This section looks for the share of N replaced by P that brings the mean nearest-neighbour distance of WN (WC type) to 2.2423 Å within 0.0100 Å. Each run is a PBEsol calculation in VASP 6.6.1. The available settings are 0, 33.3, 66.7, 83.3 and 100 %. Nothing in between can be computed.

Starting at 66.7 %, we obtain 2.3602 Å. Too high so far. To see which way the value moves, we try 83.3 % and get 2.3656 Å. We moved away from the target, so the next run is at 0 %, on the other side. It gives 2.1861 Å. Fitting a straight line to the last two points gives about 26 %. The closest setting we can use is 33.3 %, with a result of 2.2492 Å. This value is close enough to the target, and we stop after four runs.